# Setting the in-plane stress of Sr5Al9 (R-3m) by way of the biaxial strain in the (0001) plane

At which biaxial strain in the (0001) plane does the in-plane stress of Sr5Al9 (R-3m) reach -1.795 GPa, within 0.200 GPa? Calculations with PET-OMAD-S in UPET should answer this. Keep in mind that runs are restricted to -2, -1, +1 and +2 %.

The search begins at +1 %, with a result of 0.933 GPa.

We are too high at the moment. Since more stretching needs more tensile stress, -1 % is the sensible next step. It comes out at -0.925 GPa.

A straight line through the last two runs reaches the target at about -1.9 %. The nearest available setting is -2 %, which gives -1.788 GPa.

That matches -1.795 GPa within the tolerance, so no more runs are needed.